This entry records the search for a crystal, among 15 crystals that contain magnesium, with a shear modulus of 88.6 GPa, within 3.0 GPa. The shear modulus is calculated with SevenNet-0+D3(BJ) in SevenNet, one candidate at a time.

The table below shows the volume per atom of each candidate, as obtained in earlier calculations.

```json
[
  {"candidate": "Mg2ZnCdS4 (P3m1)", "volume per atom (Å³)": 22.3},
  {"candidate": "Mg3Zn4CdO8 (Pm)", "volume per atom (Å³)": 12.5},
  {"candidate": "MgGeBr6 (R3)", "volume per atom (Å³)": 29.4},
  {"candidate": "Mg8ZnCdO10 (C2/m)", "volume per atom (Å³)": 9.8},
  {"candidate": "MgZrTa2O8 (Cm)", "volume per atom (Å³)": 12.7},
  {"candidate": "MgZnAl4O8 (F-43m)", "volume per atom (Å³)": 9.5},
  {"candidate": "Mg2SiGeO6 (R3)", "volume per atom (Å³)": 9.4},
  {"candidate": "Rb2BaMgP2O8 (P-3m1)", "volume per atom (Å³)": 14.1},
  {"candidate": "MgI2 (CdI2 type)", "volume per atom (Å³)": 33.6},
  {"candidate": "MgSiO3 (C2/m)", "volume per atom (Å³)": 10.0},
  {"candidate": "MgNb2O6 (P2/c)", "volume per atom (Å³)": 11.7},
  {"candidate": "Mg2Zn5Te6S (R3m)", "volume per atom (Å³)": 28.2},
  {"candidate": "Mg2ZrTi3O10 (Cm)", "volume per atom (Å³)": 12.0},
  {"candidate": "MgTe (NiAs type)", "volume per atom (Å³)": 25.8},
  {"candidate": "MgCdGeSnO6 (R3)", "volume per atom (Å³)": 11.5}
]
```

Among crystals that contain magnesium, earlier results indicate that a larger volume per atom mostly goes with a lower shear modulus. The choice of candidates follows this trend.

The initial calculation, for Mg8ZnCdO10, returns 83.5 GPa. With the value too low, Mg2SiGeO6 is chosen next for its smaller volume per atom of 9.4 Å³. The calculation returns 99.9 GPa. That is too high, so the next candidate has a larger volume per atom: MgZnAl4O8, at 9.5 Å³. It gives 90.2 GPa. The result is within the tolerance, and the search ends with this crystal.